Target: an ionisation energy of 5.92 eV, within 0.06 eV, among 10 films that contain phosphorus. Each candidate is calculated separately with PBE in VASP 6.6.1. Lattice parameters and atomic positions come from an earlier relaxation with PBEsol.

For each candidate, the band gap from earlier calculations is as follows.

| candidate | crystal structure | film | band gap (eV) |
|---|---|---|---|
| Al5InP6(010) | Cm | 17.6 Å | 1.147 |
| Al2GaP3(11-20) | P3m1 | 9.7 Å | 0.972 |
| Si15P2N18(0001) | – | 7 Å, P at the surface | 1.481 |
| AlIn2SbP2(010) | Imm2 | 4.2 Å | 0.929 |
| Cd2PI(11-20) | R3m | 6.5 Å | 1.646 |
| AlIn2P3(11-20) | P3m1 | 8.1 Å | 1.414 |
| Al2GaInP4(11-20) | R3m | 9.8 Å | 1.032 |
| Mg2P2O7(110) | C2/m | 5.0 Å | 4.585 |
| NaLaCd4P4(100) | P2/m | 14.0 Å | 1.000 |
| PtP2(001) | Pa-3 | 5.7 Å | 0.518 |

Earlier results for films that contain phosphorus show that those with a larger band gap mostly have a higher ionisation energy. This guides the choice of candidates. The search begins with AlIn2SbP2(010), for which the calculated ionisation energy is 4.48 eV. The value is below the target. The next candidate, Cd2PI(11-20), has a larger band gap (1.646 eV) and gives 5.39 eV. Since the result falls short of the target, the search turns to Mg2P2O7(110), whose band gap is larger, at 4.585 eV. Its result is 7.30 eV. Search ended without a match. From the results obtained and the search rule, the wanted crystal should have a band gap between 1.646 eV and 4.585 eV. No untried candidate falls in this interval. Closest result: Cd2PI(11-20), with 5.39 eV.